Finding the strain along [010] under uniaxial stress that gives Ni3PtGe4 (Pm) a chosen density

Which strain along [010] under uniaxial stress yields a density of 9.39 g/cm³ (within 0.01 g/cm³) for Ni3PtGe4 (Pm)? We answer with MACE-MPA-0 calculations in MACE. Only 0, +1.5, +3 and +4.5 % are available as settings for the runs.

At 0 %, the first calculation yields 9.42 g/cm³. We know that stretching a crystal usually lowers its density. With the current value too high, this points to +3 %, which yields 9.35 g/cm³. A linear estimate puts the target at about +1.3 %. The closest available setting is +1.5 %, which yields 9.39 g/cm³. The result meets the target 9.39 g/cm³ within the tolerance, and we stop here after three runs.